Which share of O replaced by N brings the lattice parameter a of ThHf2O6 (P-31m) to 5.462 Å, within 0.003 Å? Calculations with PET-OMat-S, done in UPET 0.3.1, settle this. Runs are possible only at 0, 2.78, 5.56 and 16.67 %.

The search starts at 2.78 %. The result is 5.467 Å.

The result lies above the target. A second run at 5.56 % is needed to find the direction. It gives 5.474 Å.

A linear estimate from the last two runs gives about 0.8 %. The run is made at 0 %, the nearest setting. Result: 5.460 Å.

This is close enough. The search stops.

All runs described above are given below, in order.

```
share replaced (%)  a (Å)
2.78                5.467
5.56                5.474
0                   5.460
```